We have 11 crystals that contain copper and want the one whose maximum zone-centre phonon frequency without LO shift is 214.70 cm⁻¹, give or take 6.00 cm⁻¹. Each candidate is calculated separately with PET-OMat-S in UPET. For each candidate the mean atomic mass is already available:

```
candidate,mean atomic mass (u)
Ti2CuMo (Heusler),64
CuAuBiSb (P3m1),148
ZnCu3Se3S (Pm),66
Cu2AgPt (R-3m),108
CoCu (R-3m),61
Co3Ni3Cu2 (Pmm2),60
MgHfCu2O4 (P-6m2),49
Cu2Ag (P4/nmm),78
Al2CoCu (I4/mmm),44
Al2NiCu (R3m),44
Ca2CuGe (Amm2),54
```

For crystals that contain copper, previous results suggest that the mean atomic mass and the maximum zone-centre phonon frequency without LO shift tend to move in opposite directions. So a candidate with a higher mean atomic mass is likely to have a lower maximum zone-centre phonon frequency without LO shift.

I started with CoCu, which gives 270.48 cm⁻¹. Too high. A higher mean atomic mass should help, so Cu2Ag is next, with a mean atomic mass of 78 u, and it gives 220.23 cm⁻¹. So this crystal is the one, found after two runs.